## Finding the biaxial strain in the (11-20) plane that gives Ge (P6_3/mmc) a chosen density

At which biaxial strain in the (11-20) plane does the density of Ge (P6_3/mmc) come to 5.08 g/cm³? The tolerance is 0.02 g/cm³. To answer this, I ran Tersoff calculations in LAMMPS. Results can be computed for 0, +1.5, +3 and +4.5 %, but not for any other setting.

The search begins at 0 %. Here the result is 5.33 g/cm³. So far the result is too high. Since stretching a crystal usually lowers its density, the next setting should be +1.5 %. The run with +1.5 % gives 5.21 g/cm³. A linear estimate from the last two runs puts the target near +3.1 %. The closest setting I can use is +3 %. The result there is 5.09 g/cm³. This result is within the tolerance of the target. The search ends here.